**Screening crystals of space group R-3m by Young's modulus: a guide for beginners**

Here we search among 9 crystals of space group R-3m for a crystal with a Young's modulus of 136 GPa, give or take 10 GPa. Each candidate is calculated separately with PBE in the unnamed plane-wave code. The mean nearest-neighbour distance of each candidate is already known from earlier calculations, and the table below lists it.

```
candidate	mean nearest-neighbour distance (Å)
In4Si3GeO14	1.897
Ge3Sn3P8	2.484
Sn2Se3S	2.694
MgZn3Sn2O8	2.032
Sc4InN5	2.264
CoPtSi4	2.341
Mg3Zn2O5	2.132
MgIn2As2	2.759
Ti2Nb3N5	2.158
```

We can let earlier results guide the search. Among crystals of space group R-3m, those with a larger mean nearest-neighbour distance have mostly shown a lower Young's modulus.

A first calculation for Ge3Sn3P8 gives 31 GPa. To bring the value up toward the target, we pick a crystal with a smaller mean nearest-neighbour distance, namely Sc4InN5 with 2.264 Å. It yields 316 GPa. Estimate by straight line: mean nearest-neighbour distance ≈ 2.403 Å. Next CoPtSi4 (2.341 Å): 133 GPa. So this is the crystal we were looking for, with a result close enough to 136 GPa. The search took three runs.